## A target band gap among crystals that contain gallium

The target is a band gap of 0.40 eV, with a tolerance of 0.10 eV, and the candidates are 13 crystals that contain gallium. Their band gap is calculated one by one with MS2 in GPAW. The crystal structures were not relaxed with the method used for the properties but, in a preceding step, with r2SCAN. The mean atomic mass of every candidate is already known and is listed in the following table.

| candidate | structure | mean atomic mass (u) |
|---|---|---|
| GaSb | zinc blende | 95.7 |
| Ga2In2Sb3P | Amm2 | 95.7 |
| AlGa2InSb3P | Pm | 84.7 |
| Al2Ga4As3P3 | P1 | 54.2 |
| GaInSb2 | C222 | 107.0 |
| Al3GaIn2As6 | P3m1 | 69.2 |
| YScGa4N6 | Cm | 41.4 |
| Ga8AsP7 | Cm | 53.1 |
| CsGaCl3 | cubic perovskite | 61.8 |
| Sc2AlGaO6 | Cm | 28.3 |
| Li3Ga2 | R-3m | 32.1 |
| Ga2InSbAsP | Pmn2_1 | 80.3 |
| GaCuW2O8 | C2/c | 52.4 |

Earlier results suggest a useful rule for crystals that contain gallium: where the mean atomic mass is higher, the band gap is mostly smaller. The search followed this rule in choosing candidates.

The first candidate is YScGa4N6, and its band gap comes out as 2.80 eV. As this is above the target, the next candidate is GaSb, whose mean atomic mass of 95.7 u is higher. Its calculation yields 0.34 eV. This crystal is therefore the one that was sought, found after two runs.